From a pool of 11 films with (010) faces, one candidate at a time is calculated with PBEsol in VASP 6.6.1, with the goal of finding an electron affinity of 4.35 eV to within 0.06 eV.

Previously computed values of the band gap are collected for all candidates in the following table.

| candidate | crystal structure | film | band gap (eV) |
|---|---|---|---|
| Al6As5P(010) | Cm | 12.0 Å | 0.945 |
| GaCuTeSe(010) | Cc | 8.2 Å | 1.005 |
| PbCO3(010) | – | 8 Å, O at the surface | 3.543 |
| Li3Al2GaO6(010) | C2/m | 12.8 Å | 3.461 |
| HfGeO4(010) | P2_1/m | 7.8 Å | 3.971 |
| AlGa3As3P(010) | Cm | 6.0 Å | 0.192 |
| Li2Ga2Se3S(010) | Cm | 7.9 Å | 1.366 |
| In3Sb2As(010) | Imm2 | 13.5 Å | 0.318 |
| SiGeN2O(010) | Cm | 7.5 Å | 1.649 |
| In6AsP5(010) | Cm | 12.5 Å | 0.949 |
| Bi2Sb2Te5Se(010) | Cm | 4.3 Å | 1.182 |

Among films with (010) faces, previous calculations show that a larger band gap generally accompanies a smaller electron affinity. The selection is informed by this correlation.

The search starts with Li3Al2GaO6(010), yielding 2.56 eV. As this falls short of the target, a crystal with a smaller band gap is chosen next: AlGa3As3P(010), with 0.192 eV, which gives 5.00 eV. A straight line through the last two results places the target at a band gap of about 1.063 eV. Of the remaining candidates, GaCuTeSe(010) (1.005 eV) comes closest and gives 4.03 eV. A linear estimate based on the two latest results gives a band gap of about 0.737 eV. The closest remaining crystal, Al6As5P(010) (0.945 eV), yields 4.46 eV. Since the result lies above the target, the next candidate should have a larger band gap. The choice is In6AsP5(010) (0.949 eV), giving 4.16 eV. The search concludes without identifying a suitable crystal. The data gathered so far, together with the search criterion, place the required band gap in the range 0.945 eV to 0.949 eV, yet no candidate still awaiting calculation lies in this range. The nearest value, 4.46 eV, belongs to Al6As5P(010).